Calculations with PBEsol in VASP were run to find the biaxial strain in the (010) plane that brought the mean nearest-neighbour distance of Na2Ga2Te3Se (Fmm2) to 2.742 Å within 0.003 Å. Runs were restricted to -2.4, -1.2, 0, +1.2 and +2.4 %.

Run one was done at -2.4 % and gave 2.713 Å. It was known that stretching a crystal usually moves its atoms apart. As the current value was too low, the search moved to -1.2 %, which gave 2.728 Å. By linear estimate from the two latest runs, the target lay near -0.1 %. The next run used 0 % and gave 2.742 Å. The result met the target of 2.742 Å within the tolerance, so no further runs were made.

The runs described above are listed below in the order in which they were carried out.

| strain (%) | mean nearest-neighbour distance (Å) |
|---|---|
| -2.4 | 2.713 |
| -1.2 | 2.728 |
| 0 | 2.742 |